Among 11 crystals that contain phosphorus, we look for a band gap of 2.446 eV within 0.090 eV. Candidates are run one after another with PBE0@PBE in GPAW. Prior to these calculations, each structure was relaxed using r2SCAN.

Below, every candidate appears with its known mean atomic mass.

| candidate | structure | mean atomic mass (u) |
|---|---|---|
| B2SbP | R3m | 43.59 |
| Ca2PH3O6 | P-62m | 17.51 |
| Cs2AgPCl6 | Fm-3m | 61.74 |
| Al2InP3 | P3m1 | 43.62 |
| Al2Ga2SbAs2P | Ama2 | 62.00 |
| Al2Ga2SbAs2P | Aem2 | 62.00 |
| GaIn3P4 | Pm | 67.26 |
| SrP2C | R-3m | 40.39 |
| AlPO4 | P3_121 | 20.33 |
| Y2BeP2S | P-6m2 | 46.81 |
| KMgP | P4/nmm | 31.46 |

For crystals that contain phosphorus, earlier results mostly pair a higher mean atomic mass with a smaller band gap. Candidates are picked with this in mind.

First up is Al2Ga2SbAs2P (Aem2): 2.038 eV. The value lies below the target. Next is Cs2AgPCl6, whose mean atomic mass of 61.74 u is lower, and it gives 2.504 eV. Here the search ends, since this is the crystal that was looked for.